Using PBEsol in VASP, we search for the biaxial strain in the (0001) plane at which the minimum optical phonon frequency of MgBi (WC type) equals 121.8 cm⁻¹ within 0.8 cm⁻¹. Runs are possible only at -2, -1, 0, +1 and +2 %.

The first run, at 0 %, gives 112.0 cm⁻¹. This falls short of the target. To learn the direction, we run at +2 % and get 121.7 cm⁻¹. This is close enough to the target, and the search ends after two runs.